### The change in volume per atom of niobium-doped crystals that contain oxygen: a screening

Calculations with PET-OMat-S in UPET, one candidate at a time, should find which of 10 niobium-doped crystals that contain oxygen has a change in volume per atom of 1.1 % within 0.1 %. Earlier calculations provide the following values of the distance to the site's neighbours for the candidates.

| candidate | crystal structure | defect | mean distance to neighbours (Å) |
|---|---|---|---|
| Zr4HfO10 | I4/m | Nb-doped, cell of 60 atoms | 2.16 |
| BaSrZrHfO6 | I-4 | Nb-doped, cell of 40 atoms | 2.05 |
| HfWO5 | Pmma | Nb-doped, cell of 28 atoms | 1.99 |
| TiWO5 | Cc | Nb-doped, cell of 28 atoms | 2.01 |
| Ta2O5 | Cmmm | Nb-doped, cell of 28 atoms | 2.03 |
| La2Ti2O7 | Fd-3m | Nb-doped, cell of 44 atoms | 2.03 |
| ZrHf2SnO8 | Pmmm | Nb-doped, cell of 24 atoms | 2.06 |
| ScTaO4 | Pc | Nb-doped, cell of 24 atoms | 2.10 |
| SrTiO3 | cubic perovskite | Nb-doped, cell of 40 atoms | 2.00 |
| W3MoO12 | Pmm2 | Nb-doped, cell of 32 atoms | 1.97 |

Earlier results for niobium-doped crystals that contain oxygen guide the search. In these crystals, the change in volume per atom is mostly smaller when the distance to the site's neighbours is larger.

We begin with Nb-doped BaSrZrHfO6 and obtain −0.5 %.

This is too low, so the next candidate has a smaller distance to the site's neighbours: Nb-doped W3MoO12, with 1.97 Å. It gives 1.1 %.

With this result, the search has found the crystal it needs.